Here the question is at which biaxial strain in the (10-10) plane the mean nearest-neighbour distance of SrAlGeH (P3m1) comes to 2.125 Å (within 0.001 Å). Calculations with r2SCAN in GPAW provide the answer. Runs are available at -1, 0, +1 and +2 % and at no other settings.

The first run, at 0 %, gives 2.120 Å. The value so far is too low. Since stretching a crystal usually moves its atoms apart, the next run moved to +1 %, which gave 2.122 Å.

The linear estimate based on the last two runs is about +2.5 %. Running at +2 %, the nearest setting on offer, gives 2.125 Å. This meets the target of 2.125 Å within the tolerance, which concludes the search.